# Finding the biaxial strain in the (0001) plane that sets the density of Si (R-3)

Which biaxial strain in the (0001) plane brings the density of Si (R-3) to 2.638 g/cm³ within 0.007 g/cm³? Runs with PET-MAD-S 1.6 in UPET answer this. Calculations exist for -2, -1, 0, +1 and +2 % and for no other settings.

Starting at 0 % yields 2.564 g/cm³.
Because stretching a crystal usually lowers its density, a result that is too low calls for a move toward -2 %. That run gives 2.640 g/cm³.
The value is close enough. The search ends after two runs.